Among 10 crystals of four elements, I looked for one with an effective hole mass of 2.068 mₑ within 0.070 mₑ, calculating the effective hole mass with PBE in SIESTA for one candidate at a time. I took the crystal structures from earlier relaxations performed with r2SCAN.

Table 1 lists the band gap of each candidate, taken from earlier calculations.

```
candidate              band gap (eV)
Si2GeSnO8 (Pmmm)                2.24
HfSnSO2 (P4/mmm)                0.71
Cs2ZnPbBr6 (P4/mmm)             1.12
La2ScAl3O9 (P-3m1)              2.11
Mg2SiSnO6 (R3)                  3.66
Sc2Al2InN5 (C2/c)               1.51
KLaHf2O6 (Amm2)                 3.49
Cd2HgSeS2 (Cm)                  0.51
CsKPtC2 (P2/m)                  0.76
La2Ag2Si3O10 (I4/mmm)           0.96
```

The choice of candidates was guided by earlier results for crystals of four elements, in which a larger band gap was mostly accompanied by a larger effective hole mass. The search opened with HfSnSO2, which yielded 0.118 mₑ. The result lies below the target, which calls for a larger band gap. I took Mg2SiSnO6, at 3.66 eV, and its calculation gave 2.093 mₑ. This agrees with 2.068 mₑ within the tolerance, so no further candidates needed to be examined.